The biaxial strain in the (001) plane that gives Na2Se (antifluorite) a chosen phonon-limited electron mobility at 300 K in the strained plane

The target is a phonon-limited electron mobility at 300 K in the strained plane of 98 cm²/(V s) for Na2Se (antifluorite), within 1 cm²/(V s). The setting to vary is biaxial strain in the (001) plane. Each run uses PBEsol in Quantum ESPRESSO. The mobility also draws on other calculations: HSE06 bands from VASP, and GGA electron–phonon couplings from Quantum ESPRESSO. The settings at which a calculation may be performed are restricted to 0, +1, +2 and +3 %.

The first result is 91 cm²/(V s). It comes from the run at +3 %.

The first run used a setting at one end of the range. Its result was too low. Only settings on one side remain. The next run uses +1 %. It gives 98 cm²/(V s). This result is within the tolerance. In total the search used two runs.